The question for Al2AsP (Cm) is at which share of Al replaced by In its formation energy reaches -0.4001 eV/atom, within 0.0200 eV/atom. We answer it with PBE calculations in GPAW 26.7.0. The choice is restricted to the settings we can actually run, which are 0, 16.7, 50, 83.3 and 100 %.

The first run, at 0 %, gives -0.5565 eV/atom. The starting run used an end-of-range setting, and the result undershot. Only one side is left to try, so 50 % comes next, with a result of -0.3990 eV/atom. Good enough: it is inside the tolerance band around -0.4001 eV/atom, so no further runs are needed.